# Strain along [100] under uniaxial stress as a handle on the density of Zr2CN (P4/mmm)

At which strain along [100] under uniaxial stress does the density of Zr2CN (P4/mmm) come to 6.93 g/cm³, within 0.01 g/cm³? Calculations with vdW-DF-cx in SIESTA answer this. The settings that can be run are 0, +0.75, +1.5 and +2.25 %, and nothing in between.

The first run, at 0 %, gives 6.98 g/cm³. So far the result is too high, and it is known that stretching a crystal usually lowers its density. The search therefore continues with +1.5 % and obtains 6.93 g/cm³. Since this is within the tolerance, no further runs are needed. In total the search took two runs.